For CoRu7 (Pmmm), the biaxial strain in the (001) plane that gives a maximum atomic spin moment of 1.21 μB within 0.02 μB is determined with PBE, using VASP 6.6.1. The available settings are limited to 0, +0.8, +1.6 and +2.4 %.

The search is started at +2.4 %, where 1.28 μB is obtained.

+1.6 % was chosen next and gave 1.20 μB. It was selected because the first run, made at an extreme setting, gave a value that was too high, which leaves only the settings on one side. This meets the target: at +1.6 %, a value of 1.20 μB is obtained.